The task is to find, among 12 films with (100) faces, one whose ionisation energy equals 7.76 eV within 0.20 eV. Calculations with HSEsol in the unnamed code are done one candidate at a time. A prior relaxation with PBE provided the crystal structures. Each candidate's band gap is available from earlier calculations. These values appear in the table that follows.

| candidate | crystal structure | film | band gap (eV) |
|---|---|---|---|
| KAlHF3(100) | – | 7 Å, H at the surface | 6.96 |
| SnPb4S5(100) | I4/mmm | 8.5 Å | 1.70 |
| Si2SO3(100) | – | 8 Å, S at the surface | 1.60 |
| TiSiO4(100) | Cmmm | 6.3 Å | 4.82 |
| KAlClF3(100) | – | 7 Å, Cl at the surface | 6.53 |
| KAlF4(100) | – | 7 Å, F at the surface | 8.51 |
| TaVO5(100) | Pmn2_1 | 7.5 Å | 3.42 |
| KAlBrF3(100) | – | 7 Å, Br at the surface | 5.69 |
| TiWO5(100) | Pmn2_1 | 3.8 Å | 4.25 |
| La4Se3N2(100) | Pnnm | 14.4 Å | 1.15 |
| KLaHf2O6(100) | Imm2 | 5.9 Å | 4.77 |
| Al9SbAs2N6(100) | – | 10 Å, Sb at the surface | 1.99 |

We draw on earlier results for films with (100) faces. In these, a larger band gap usually comes with a higher ionisation energy. The search is guided accordingly.

The search starts with Si2SO3(100), which gives 5.00 eV. The result lies below the target. We therefore turn to a crystal with a larger band gap: KLaHf2O6(100), at 4.77 eV. Its value is 6.31 eV. A straight line through the two latest results suggests a band gap of about 8.28 eV. Since KAlF4(100) lies nearest, at 8.51 eV, it is calculated next. The value is 10.74 eV. The last two results define a straight line. It reaches the target at a band gap of about 5.99 eV. Among those left, KAlBrF3(100) is closest, at 5.69 eV, and gives 7.88 eV. The result matches the target of 7.76 eV. This crystal is the one sought.